Which pressure brings the volume per atom of TaNb3O8 (C2/m) to 10.9 Å³ within 0.1 Å³? PBEsol runs in VASP 6.6.1 decide it. Choice of setting is restricted to 0, 5, 10 and 15 GPa.

First run at 5 GPa: 11.4 Å³.
The value is too high. Since pressure lowers the volume per atom, the next setting is 15 GPa, which gives 10.9 Å³.
This is within tolerance, and the search ends after two runs.